The task was to find, among 11 crystals of the CsCl type, one whose lattice parameter a was 3.576 Å within 0.040 Å. Candidates were calculated one at a time with revPBE+D3(BJ) in VASP. Each candidate's mean atomic mass, known beforehand, is listed here.

| candidate | mean atomic mass (u) |
|---|---|
| WS | 108 |
| NaCl | 29 |
| SiO | 22 |
| AlFe | 41 |
| PbSe | 143 |
| PbS | 120 |
| HgO | 108 |
| AlRu | 64 |
| AlNi | 43 |
| PbTe | 167 |
| TlBr | 142 |

We relied on a trend seen earlier for crystals of the CsCl type, where those with a higher mean atomic mass mostly also had a larger lattice parameter a. For the first candidate, NaCl, the lattice parameter a came out as 3.439 Å. This was too low, so the next candidate had a higher mean atomic mass: AlNi, at 43 u. It gave 2.839 Å. Against the rule, the result for AlNi was further from the target. Factors other than the mean atomic mass played a part, and the search went on. Since the result was too low, we chose PbS, with a higher mean atomic mass of 120 u. It gave 3.582 Å. This crystal was the one sought, which ended the search.